# Volume per atom of ZrSnPb2O6 (R3m) as a function of strain along [0001] under uniaxial stress

The strain along [0001] under uniaxial stress at which ZrSnPb2O6 (R3m) attains a volume per atom of 14.403 Å³, within 0.005 Å³, is sought through calculations with CHGNet 0.3.0+D3(BJ) in the chgnet package. Values exist only at -2.25, -1.5, -0.75 and 0 %, with no intermediate settings.

A first calculation at 0 % yields 14.437 Å³. It is known that stretching a crystal usually gives it more volume. As the value obtained so far is too high, -1.5 % is chosen next and yields 14.369 Å³. A straight line through the last two runs reaches the target at about -0.75 %, and the nearest available setting, -0.75 %, gives 14.400 Å³. As this lies within the tolerance, no further runs are needed. The search took three runs.